# Longitudinal speed of sound across crystals of two elements

The aim is a longitudinal speed of sound of 5.65 km/s, within 0.10 km/s, among 9 crystals of two elements. Each candidate gets its own PET-OMat-S calculation in UPET 0.3.1. Mean nearest-neighbour distances for each candidate, from earlier calculations:

```
candidate  structure  mean nearest-neighbour distance (Å)
GeO2          P3_221                                1.766
MgPb3          P-6m2                                3.340
RuSe2           Pa-3                                2.493
YbPt5         P6/mmm                                2.744
NdB6           Pm-3m                                1.848
Co3Ag          P-6m2                                2.483
Cu6Pt           R-3m                                2.551
Si3Ge5         P-43m                                2.436
MnSi2         P4/mmm                                2.350
```

Previous data on crystals of two elements link a larger mean nearest-neighbour distance to a lower longitudinal speed of sound in most cases, and that steers which candidate comes next.

1. Cu6Pt is calculated first and gives 4.60 km/s.
2. Below target, so the next pick is MnSi2, whose mean nearest-neighbour distance, 2.350 Å, is smaller. Result: 7.73 km/s.
3. The two most recent results, joined by a straight line, point to a mean nearest-neighbour distance of roughly 2.484 Å. Co3Ag, with 2.483 Å, is the nearest remaining candidate, and its calculation gave 4.92 km/s.
4. The linear estimate from the last two results is a mean nearest-neighbour distance of about 2.448 Å. Of the crystals left, Si3Ge5, at 2.436 Å, is nearest, and it gives 5.73 km/s.

This is the crystal we were looking for, so the search stops here.